# Finding the biaxial strain in the (110) plane at which Ba2TiSnO6 (P4/mmm) reaches a given density

We wish to determine the biaxial strain in the (110) plane for which Ba2TiSnO6 (P4/mmm) has a density of 6.601 g/cm³, allowing a tolerance of 0.010 g/cm³. Each trial is a calculation with PBE, carried out in VASP 6.6.1. Calculations are available only at the following settings: -3, -2, -1 and 0 %.

The first run, at 0 %, gives 6.414 g/cm³.

As the value found so far is too low and stretching a crystal usually lowers its density, the search continues with -2 %. The result at this setting is 6.599 g/cm³.

This agrees with the target within the tolerance, and the search concludes.